# The density of Ba3Zr2SnO9 (Cmmm) as a function of share of Ba replaced by Sr

Calculations with rigid-ion Morse in LAMMPS were used to determine the share of Ba replaced by Sr for which Ba3Zr2SnO9 (Cmmm) reaches a density of 5.533 g/cm³, within 0.050 g/cm³. The available runs are restricted to 0, 33.3, 66.7 and 100 %, and intermediate settings were not computed.

A first calculation at 66.7 % yields 5.891 g/cm³. The value is above the target, but a single run gives no direction, so we tried 33.3 % next and obtained 6.217 g/cm³. The value moved away from the target, and the next run was therefore at 100 %, on the opposite side. It gives 5.565 g/cm³. With this the target of 5.533 g/cm³ is met within the tolerance, and the search is complete.